Which of 14 crystals that contain sulfur has a density of 6.879 g/cm³, within 0.200 g/cm³, is examined here with MACE-MPA-0 in MACE 0.3.16, the density being calculated for one candidate at a time. Each candidate's mean atomic mass, already known, is given in the table below.

```json
[
  {"candidate": "Hg4Sn2TeS5", "structure": "P3m1", "mean atomic mass (u)": 110.6},
  {"candidate": "ZnPb3S4", "structure": "R-3m", "mean atomic mass (u)": 101.9},
  {"candidate": "SnPb2SeS2", "structure": "I4mm", "mean atomic mass (u)": 112.7},
  {"candidate": "Zr2HfS6", "structure": "P-3m1", "mean atomic mass (u)": 61.5},
  {"candidate": "Pb4TeSeS2", "structure": "P2/m", "mean atomic mass (u)": 137.4},
  {"candidate": "CdSnSeS", "structure": "R3m", "mean atomic mass (u)": 85.5},
  {"candidate": "CdZnS2", "structure": "R3m", "mean atomic mass (u)": 60.5},
  {"candidate": "CsAlSO", "structure": "Imma", "mean atomic mass (u)": 52.0},
  {"candidate": "Ti4SN4O", "structure": "Cm", "mean atomic mass (u)": 29.6},
  {"candidate": "La4S3O3", "structure": "P2/m", "mean atomic mass (u)": 70.0},
  {"candidate": "ZnHgTeS", "structure": "P-4m2", "mean atomic mass (u)": 106.4},
  {"candidate": "Mg2SeS", "structure": "Cm", "mean atomic mass (u)": 39.9},
  {"candidate": "ZrHf2TiS8", "structure": "C222", "mean atomic mass (u)": 62.7},
  {"candidate": "Zn4Te2SeS", "structure": "P4mm", "mean atomic mass (u)": 78.5}
]
```

In earlier results for crystals that contain sulfur, crystals with a higher mean atomic mass were mostly found to have a higher density, and this was taken into account in choosing the next candidate.

The first candidate is Hg4Sn2TeS5, for which a density of 7.698 g/cm³ is obtained. To lower the result, a crystal with a lower mean atomic mass is selected: ZnPb3S4 (101.9 u). Its calculation yields 6.993 g/cm³. The target of 6.879 g/cm³ is reached within the tolerance, and the search was completed after two runs with this crystal.